The task in this entry is to find the pressure at which the maximum zone-centre phonon frequency without LO shift of MoPbO3 (cubic perovskite) comes to 615.04 cm⁻¹, with a tolerance of 2.00 cm⁻¹. I use PBEsol in VASP 6.6.1. Calculations can be done at 0, 2, 4 and 6 GPa and at no other settings.

Beginning with 0 GPa, I get 582.84 cm⁻¹. The first run used a setting at one end of the available range, and its result was too low. Only the settings on one side of it are left, so I run 4 GPa next. It gives 614.62 cm⁻¹. The result falls inside the tolerance, and I stop the search at this point.